Search over pressure for Si2SnO6 (C222). Target change in volume per atom: -3.006 % within 0.600 %. Each run is a PBE calculation in VASP. Calculations can be done for 2.5, 5, 7.5 and 10 GPa and for no other settings.

Run 1, at 5 GPa: -6.113 %. This is too low. One run does not show which way to go, so a second run is made at 10 GPa. It gives -15.928 %. The last two points on a straight line give about 3.4 GPa for the target. The run goes to 2.5 GPa, the nearest option, and gives -3.013 %. This is close enough. The search is complete after three runs.